The strain along [001] under uniaxial stress giving RuO2 (rutile) a c-axis product of resistivity and mean free path of 10.89 ×10⁻¹⁶ Ω m² (within 0.03 ×10⁻¹⁶ Ω m²) is sought. Each run uses PBEsol in the unnamed plane-wave code. Runs are available only at -1, -0.5, 0, +0.5 and +1 %.

Run 1, at 0 %: 10.99 ×10⁻¹⁶ Ω m². High by more than the tolerance. Second point at +0.5 %: 11.11 ×10⁻¹⁶ Ω m².

A line through the last two results gives about −0.42 %. Nearest setting is −0.5 %, result 10.98 ×10⁻¹⁶ Ω m². Estimate by straight line: −1.19 %. Next run at −1 %: 10.87 ×10⁻¹⁶ Ω m². The result is close enough to 10.89 ×10⁻¹⁶ Ω m². Search ends.